The task is to find the pressure at which the product of resistivity and mean free path of LaS (rock salt) reaches 10.988 ×10⁻¹⁶ Ω m², within 0.008 ×10⁻¹⁶ Ω m². This is determined by calculations with PBE+D3 in VASP. Settings other than 0, 0.5, 1, 1.5 and 2 GPa cannot be run.

A first calculation at 0 GPa yields 11.050 ×10⁻¹⁶ Ω m². Because the first run was made at an end setting and gave a value above the target, the search can continue on one side only. The next run uses 0.5 GPa and gives 11.010 ×10⁻¹⁶ Ω m². The linear estimate is 0.77 GPa. The next run is therefore at 1 GPa, and it gives 10.969 ×10⁻¹⁶ Ω m². Of the available settings, 0.5 GPa and 1 GPa are neighbours whose results lie on either side of the target of 10.988 ×10⁻¹⁶ Ω m², both outside the tolerance. 1 GPa gives the closest value, 10.969 ×10⁻¹⁶ Ω m². The target would be reached at about 0.77 GPa on a straight line between the two results.